The question is at which share of Ta replaced by Ti the density of states near the Fermi level of Ta (bcc) reaches 1.30 states/eV per atom, within 0.05 states/eV per atom. Calculations with LDA in Elk 10.4.9 answer it. The geometries come from an earlier relaxation with PBE, a separate method. The only settings that can be computed are 0, 25, 50, 75 and 100 %.

The first setting tried is 75 %. The calculation gives 2.00 states/eV per atom. This value is too high. One run does not show which way to go. A second run is therefore made at 100 %. It gives 2.28 states/eV per atom. The change moved away from the target. So the search turns to 50 %, on the other side. The result is 1.82 states/eV per atom. The last step went the right way but not far enough. The next run is at 25 %, further on. It gives 1.61 states/eV per atom. The change was in the right direction. It was too small. A run further on, at 0 %, gives 1.33 states/eV per atom. The result falls inside the tolerance. The search is complete.